The question is which biaxial strain in the (0001) plane gives Ni3IrSi8 (R-3m) a mean nearest-neighbour distance of 2.372 Å, within 0.001 Å. It was answered by calculations with PBE in Quantum ESPRESSO. Bear in mind that we can only look at -2.4, -1.2, 0, +1.2 and +2.4 %, since those are the settings for which runs can be done here.

At 0 %, the starting point, the result is 2.365 Å. The value so far is too low. Since stretching a crystal usually moves its atoms apart, the next setting to try is +1.2 %, which gives 2.368 Å. A straight-line estimate through the last two runs lands at about +2.8 %. Since +2.4 % is the nearest available setting, that was run next, giving 2.372 Å. That meets the target within the tolerance, which ends the search after three runs.